The question is at which pressure the change in volume per atom of NiCu4Ag2 (I4mm) reaches -4.72 %, to within 0.30 %. We answer it by calculation with vdW-DF-cx in SIESTA. It is worth stating the constraint explicitly: the only settings available for runs are 4, 8, 12 and 16 GPa.

The first run, at 12 GPa, gives -6.51 %. The result lies below the target, and one run alone does not tell us the direction. At 4 GPa we get -2.47 %.

A straight line through the last two runs reaches the target at about 8.5 GPa. The nearest available setting is 8 GPa, and it gives -4.65 %. That lies within the tolerance of the target, so the search ends here.